Below, 11 crystals that contain potassium are examined one at a time until one has an effective electron mass within 0.020 mₑ of 0.233 mₑ. Each effective electron mass is calculated with SCAN in VASP.

For each candidate, the minimum direct gap from earlier calculations is as follows.

| candidate | structure | minimum direct gap (eV) |
|---|---|---|
| KScSiO4 | P6_3 | 4.814 |
| K2PdBr4 | P4/mmm | 1.509 |
| KCdHCO3 | P-6m2 | 1.889 |
| KGaF4 | I-4m2 | 6.091 |
| KPbBr3 | Pnma | 3.688 |
| KCdCO3F | P-6m2 | 2.550 |
| KZr2AlO6 | Amm2 | 3.878 |
| K2Be2SbAs | P-6m2 | 0.976 |
| K2PtC2 | P-3m1 | 0.955 |
| KScF4 | I-4m2 | 6.439 |
| KAgI2 | P-3m1 | 2.869 |

In earlier results for crystals that contain potassium, the effective electron mass was mostly larger when the minimum direct gap was larger. The next candidate is chosen with this in mind. For the first candidate, KCdCO3F, the effective electron mass comes out as 0.432 mₑ. The value is too high, which points to a smaller minimum direct gap. The next choice, KCdHCO3 at 1.889 eV, yields 0.364 mₑ. Since the result exceeds the target, the next choice is K2PdBr4, whose minimum direct gap of 1.509 eV is smaller. It yields 0.787 mₑ. The rule of thumb fails for K2PdBr4, whose result lies further from the target. So the minimum direct gap is not the only thing that counts. We continue the search. Since the result exceeds the target, the next choice is K2PtC2, whose minimum direct gap of 0.955 eV is smaller. It yields 0.225 mₑ. This crystal is the one the search was for. It took four runs to find it.